Goal: find the biaxial strain in the (001) plane that brings the minimum direct gap of Y2Sc3InN6 (Cm) to 0.529 eV, give or take 0.010 eV. Method: PBE, code: Quantum ESPRESSO 7.5. Only -3.6, -2.4, -1.2 and 0 % are available as settings for a run.

Starting point: 0 %, which gives 0.651 eV.

The first run sat at one end of the available range and came out too high, so only settings on one side remain. The next run uses −2.4 % and gives 0.524 eV.

That meets the target of 0.529 eV within the tolerance, so no further runs are needed.

By interpolation between the runs, 0.529 eV exactly corresponds to about −2.31 %.